Which of 12 crystals of space group Cm that contain oxygen has a minimum direct gap of 0.42 eV, within 0.08 eV? To answer this, the minimum direct gap is calculated with WC in SIESTA for one candidate after another. From earlier calculations, the formation energy is already known for each candidate. The values are as follows.

| candidate | formation energy (eV/atom) |
|---|---|
| AlGaIn2O6 | -2.02 |
| Y2SiGeO7 | -2.95 |
| Sc2AlGaO6 | -3.09 |
| NbVO5 | -2.56 |
| In2SiGeO7 | -2.05 |
| TaNbAl2O8 | -2.97 |
| Zr2HfSiO8 | -3.27 |
| Lu2AlGaO6 | -3.04 |
| Al2SiGeO7 | -2.70 |
| Zr2HfGeO8 | -3.04 |
| Zr2HfTiO8 | -3.48 |
| Zn3CdO4 | -1.41 |

For crystals of space group Cm that contain oxygen, earlier results indicate that the minimum direct gap is mostly smaller where the formation energy is higher. The choice of candidates follows this trend.

We start with TaNbAl2O8, which gives 3.75 eV.

This is too high, so the next candidate has a higher formation energy: Zn3CdO4, whose formation energy is -1.41 eV/atom. It gives 0.39 eV.

This is the crystal the search was looking for.